For CaO (rock salt), the shear strain between [110] and [001] is sought that gives a band gap of 4.09 eV to within 0.01 eV. Each setting is evaluated with r2SCAN+D4 in the unnamed code. Because the runs were restricted to 0, +1.8, +3.6 and +5.4 %, intermediate settings are not considered here.

The first run, at 0 %, gives 4.20 eV. Because the opening run at the extreme end of the range already produced a value above the target, the search could move in one direction only. At +3.6 % the result was 4.13 eV. According to a linear estimate from the last two runs, the target lies at about +5.7 %. A run at the nearest available setting, +5.4 %, gives 4.09 eV. This lies within the tolerance, and the search ends.

The runs described above are listed below in the order in which they were carried out.

| strain (%) | band gap (eV) |
|---|---|
| 0 | 4.20 |
| 3.6 | 4.13 |
| 5.4 | 4.09 |